# Target volume per atom: a search among crystals of space group P4/nmm that contain nitrogen

Which of the 9 crystals of space group P4/nmm that contain nitrogen has a volume per atom of 13.255 Å³, to within 0.200 Å³? The volume per atom is calculated for one candidate at a time with r2SCAN in VASP.

The table below gives the known mean atomic mass of every candidate.

```
candidate  mean atomic mass (u)
NbCrN                     52.97
CaHfN2                    61.65
La2PN                     80.70
ScAlN2                    24.99
ScGaN2                    35.67
HfTaN                    124.48
ScInN2                    46.95
RuWN                      99.64
YScN2                     40.47
```

The search draws on a trend seen in earlier results for crystals of space group P4/nmm that contain nitrogen, where a higher mean atomic mass mostly comes with a larger volume per atom.

First, CaHfN2 is calculated, giving 15.663 Å³. Too high. The next choice is YScN2, whose mean atomic mass of 40.47 u is lower, and it yields 13.172 Å³. As this falls within the tolerance, the search ends with this crystal after two runs.